Finding the strain along [0001] under uniaxial stress that gives ZrHfN2 (P-6m2) a chosen mean nearest-neighbour distance

At which strain along [0001] under uniaxial stress does the mean nearest-neighbour distance of ZrHfN2 (P-6m2) reach 2.2511 Å, within 0.0007 Å? Calculations with PET-MAD-S 1.6 in UPET answer this. Calculations are available only at -3, -2, -1 and 0 %.

The search starts at 0 %. This gives 2.2644 Å. The result so far was too high. Since stretching a crystal usually moves its atoms apart, the next run used -2 %. It gave 2.2549 Å. A straight line through the last two runs reaches the target at about -2.8 %. The nearest available setting is -3 %. It gives 2.2507 Å. The value is within the tolerance of the target, so the search stopped.

Each run described above is listed below. The rows follow the order of the runs.

| strain (%) | mean nearest-neighbour distance (Å) |
|---|---|
| 0 | 2.2644 |
| -2 | 2.2549 |
| -3 | 2.2507 |